# On the share of Sr replaced by Pb needed for a given volume per atom in SrO (rock salt)

To find the share of Sr replaced by Pb that brings the volume per atom of SrO (rock salt) to 17.597 Å³ within 0.020 Å³, runs with r2SCAN in VASP are made at several settings. Runs could be performed at 0, 25, 50, 75 and 100 % and at no other settings.

A first calculation at 50 % gives 17.464 Å³.
Too low as it stands, the result leaves the direction open, so the next run is placed at 25 %. It gives 17.344 Å³.
A straight line through the last two runs reaches the target at about 78 %. The nearest available setting is 75 %, which gives 17.607 Å³.
That result is within the tolerance, and no further runs were needed.